The task is to find the strain along [111] under uniaxial stress that gives TaC (rock salt) a density of 14.81 g/cm³, to within 0.01 g/cm³. The density is calculated with LDA in the unnamed plane-wave code. The settings open to calculation are -1.5, 0, +1.5 and +3 %.

At 0 %, the calculation yields 14.90 g/cm³. The current value is too high. Since stretching a crystal usually lowers its density, the setting should move accordingly. The next run uses +3 %. Its value is 14.71 g/cm³.

A straight line through the last two runs reaches the target at about +1.4 %. The nearest available setting is +1.5 %, and it gives 14.81 g/cm³. The tolerance is satisfied. The search therefore ends.